Adjustment of the biaxial strain in the (0001) plane for a chosen volume per atom of Cs2O (R-3m)

The question here is at which biaxial strain in the (0001) plane the volume per atom of Cs2O (R-3m) reaches 38.2 Å³, within 0.1 Å³. I answered it with PBE calculations in VASP. I could run the calculations only at the following settings: -3, -2, -1 and 0 %.

My first calculation was made at 0 % and gave 39.2 Å³. The last result was too high, and because stretching a crystal usually gives it more volume, the following run used -1 %. It returned 38.7 Å³.

From a straight line through the previous two runs, I estimated about -2.0 %. The nearest setting available was -2 %, where the value came out as 38.2 Å³. Since this value lies within the tolerance, no further runs were needed, and the search took three runs in total.